# Finding the shear strain ε_xz at which CuAu (P4/mmm) reaches a target energy above the undeformed crystal

The aim is to find the shear strain ε_xz at which CuAu (P4/mmm) has an energy above the undeformed crystal of 4.5 meV/atom, to within 0.2 meV/atom. I use PBE in the unnamed code. The settings I can compute are limited to +0.29, +0.57, +0.86, +1.14, +1.43, +1.71 and +2 %.

At +0.29 %, the result is 0.1 meV/atom. My current result is too low, and the energy rises as the crystal is deformed further. I therefore chose +0.57 % and obtained 0.4 meV/atom. The last step went the right way but not far enough, so I go on to +0.86 %. It gives 0.8 meV/atom. Right direction, but too short a step. I continue to +1.43 % and get 2.2 meV/atom. Since the last step helped but did not suffice, I go further, to +2 %, and obtain 4.4 meV/atom. This result lies within the tolerance of the target, and I stop after five runs.